Searching crystals of space group Pm-3m that contain carbon for a target elastic constant C44

Which of 8 crystals of space group Pm-3m that contain carbon had an elastic constant C44 of 75 GPa, within 4 GPa? To find out, we calculated the elastic constant C44 of one candidate at a time, using PBEsol in VASP.

The formation energy of each candidate was already known from earlier calculations. We listed these values in the table below.

```
candidate  formation energy (eV/atom)
Ti3CdC                         −0.509
Mn3InC                         −0.047
GaW3C                           0.283
HfV3C4                         −0.506
Hf4C3N                         −1.325
Ti3VC4                         −0.817
Nb4CN3                         −1.072
Hf3VC4                         −0.779
```

Among crystals of space group Pm-3m that contain carbon, a higher formation energy had mostly gone together with a lower elastic constant C44 in earlier results. This pattern helped us decide which candidate to try. Our first calculation was for Ti3VC4, which gave 185 GPa. We were above the target. Following the rule of thumb, we tried Mn3InC, whose formation energy of −0.047 eV/atom is higher. The result was 107 GPa. From a linear estimate through the last two points, the target lay near a formation energy of 0.269 eV/atom. The nearest candidate left was GaW3C, with 0.283 eV/atom. Its result was 74 GPa. Its result fell within the tolerance of the target, and we ended the search after three runs.